Adjusting the share of Mg replaced by Zn to reach a set lattice parameter a in NaMgAs (P4/nmm)

The share of Mg replaced by Zn at which the lattice parameter a of NaMgAs (P4/nmm) attains 4.25 Å, within 0.01 Å, was located by means of LDA calculations in GPAW. Runs are available at 0, 25, 50, 75 and 100 % and at no other settings.

We began at 0 %, which yielded 4.32 Å. An extreme setting was used for the first run, and its value exceeded the target. The remaining candidates therefore all lay to one side of it. Moving to 50 % gave 4.16 Å.

A straight line through the last two points reaches the target at about 22 %. The nearest available setting is 25 %, which gave 4.25 Å. With this value inside the tolerance, the search was concluded.